For Li2TiF6 (P4_2/mnm), the ionisation energy depends on the thickness of a film with (001) faces. Using PBE in CP2K, we search for the thickness of a film with (001) faces that gives 8.40 eV, within 0.01 eV. The crystal structures were relaxed beforehand with r2SCAN. Consider only 4.5, 9.1, 13.6 and 18.1 Å, since runs at any other setting are not possible here.

A first calculation at 18.1 Å gives 8.29 eV. The first value is too low, and it was obtained at an end of the range. Only one direction is left. Setting 13.6 Å gives 8.30 eV. The last step went the right way but not far enough. The next run is at 4.5 Å, further on, and gives 8.40 eV. This lies within the tolerance, and the search ends.